# Determination of the biaxial strain in the (0001) plane at which CaMg2Sb2 (P-3m1) attains a target minimum direct gap

The question addressed was at which biaxial strain in the (0001) plane the minimum direct gap of CaMg2Sb2 (P-3m1) attains 2.150 eV, within 0.020 eV. It was answered by HSE06 calculations performed with VASP. The geometries used were obtained from a preceding relaxation with PBEsol. The accessible settings are restricted to -0.5, 0, +0.5 and +1 %, and no runs are possible at any other value.

The search was started at 0 %. The result was 2.022 eV. The first value lies below the target. To establish which way to proceed, a second run was carried out at +1 %. The result was 1.800 eV.

A straight line through the last two runs reaches the target at about −0.58 %. The nearest available setting, −0.5 %, was used next and gave 2.138 eV. This lies within the tolerance, and the search is ended.